Finding a crystal of the required effective electron mass among crystals that contain silver

This search goes through 8 crystals that contain silver one at a time, calculating the effective electron mass with LDA in SIESTA 5.4.2, until one reaches 0.288 mₑ within 0.005 mₑ. The crystal structures had been relaxed beforehand with PBEsol. Values of minimum direct gap already calculated for the candidates:

```
candidate                  minimum direct gap (eV)
K5AgSe3 (P-62m)                               1.02
NbVAg2O6 (Fm-3m)                              0.30
SrAgAs (P4_2/mmc)                             0.74
K5AgTe3 (P-62m)                               1.05
LiAgTe (Pnma)                                 0.53
TaAgO3 (cubic perovskite)                     2.06
TaAgO3 (R-3c)                                 1.76
K5AgS3 (P-62m)                                1.12
```

Previous results suggest that, for crystals that contain silver, the effective electron mass is mostly larger where the minimum direct gap is larger. Candidates are picked with this in mind.

1. A first run on SrAgAs returns an effective electron mass of 0.153 mₑ.
2. Below target, hence a candidate with a larger minimum direct gap: TaAgO3 (R-3c), with 1.76 eV, giving 0.440 mₑ.
3. On a straight line through the last two results, the target would lie at a minimum direct gap of roughly 1.22 eV. Among the remaining candidates K5AgS3 comes closest, with 1.12 eV. It gives 0.285 mₑ.

This crystal is the one sought, and the search ends.